The aim here is to find the biaxial strain in the (0001) plane at which Zn2NCl (P3m1) has a density of 4.438 g/cm³, within 0.010 g/cm³, using PBE+D3(BJ) calculations in VASP. Only the settings 0, +1, +2 and +3 % are available for runs in this workflow.

We start at 0 %, which gives 4.506 g/cm³. Because stretching a crystal usually lowers its density and the current value is too high, the workflow selects +2 % as the next setting. It returns 4.375 g/cm³.

Drawing a straight line through the two most recent points suggests about +1.0 %. The closest setting that can be used is +1 %, yielding 4.439 g/cm³. This lies within the tolerance, so the search ends.